Calculations with r2SCAN in VASP are used to find the share of Mg replaced by Zn at which the volume per atom of MgTe (NiAs type) equals 26.3 Å³ to within 0.1 Å³. Only the settings 0, 16.7, 50, 83.3 and 100 % were available for the runs.

A first run is made at 83.3 % and gives 24.2 Å³.

One run does not reveal in which direction a higher value lies, so a second run is made at 100 %. The result is 23.7 Å³.

According to a linear estimate from the last two runs, the target lies near 13 %. The closest available setting, 16.7 %, gives 25.9 Å³.

The last two runs, joined by a straight line, place the target at about 2 %. At 0 %, the nearest setting to that, the result is 26.3 Å³.

The run at 0 %, with 26.3 Å³, meets the target of 26.3 Å³. In all, four runs were needed.